# Identification of a crystal with a specified density of states near the Fermi level among crystals of the NiAs type that contain bismuth

From a set of 8 crystals of the NiAs type that contain bismuth, a crystal with a density of states near the Fermi level of 0.48 states/eV per atom, allowing a deviation of 0.01 states/eV per atom, is to be found. Each candidate is calculated individually in GPAW 26.7.0 at the PBEsol level.

For each candidate, the mean nearest-neighbour distance obtained in earlier calculations is shown below.

| candidate | mean nearest-neighbour distance (Å) |
|---|---|
| PdBi | 2.829 |
| CoBi | 2.634 |
| BiSb | 3.163 |
| CuBi | 2.681 |
| RhBi | 2.765 |
| NiBi | 2.640 |
| PtBi | 2.806 |
| InBi | 3.117 |

Among crystals of the NiAs type that contain bismuth, earlier results show that the density of states near the Fermi level is mostly lower where the mean nearest-neighbour distance is larger. The candidates are chosen with this in mind. For RhBi, the first candidate, the calculated density of states near the Fermi level is 0.61 states/eV per atom. This result is above the target, so a crystal with a larger mean nearest-neighbour distance is taken next: PdBi, whose mean nearest-neighbour distance is 2.829 Å. It gives 0.48 states/eV per atom. For PdBi, the calculated value of 0.48 states/eV per atom is sufficiently close to the target, so no further candidates are needed.